For Si3Ge (P3m1), the question is which biaxial strain in the (0001) plane gives an in-plane stress of 4.68 GPa within 0.50 GPa. Each run is a PBEsol calculation in GPAW. The entries for this crystal cover -2.4, -1.2, +1.2 and +2.4 % and no other settings.

The search begins at -2.4 % with a result of -5.57 GPa. The current result is too low, and more stretching needs more tensile stress. The search therefore moves to -1.2 %. This gives -2.68 GPa. A straight line through the last two runs reaches the target at about +1.9 %. The nearest available setting, +2.4 %, gives 4.71 GPa. This satisfies the tolerance. No more settings are tried.